Runs with HSE06@PBE in GPAW determine at which shear strain between [001] and [110] the minimum direct gap of SrSe (rock salt) equals 3.612 eV, within 0.008 eV. The crystal structures come from a prior relaxation with PBEsol. We can run calculations only at 0, +2.25, +4.5 and +6.75 %.

Starting at 0 %, the calculation gives 3.717 eV.

An extreme setting gives the first value, and that value is too high. The search therefore continues on the one remaining side with +4.5 %, which returns 3.611 eV.

That is within the tolerance, which ends the search after two runs.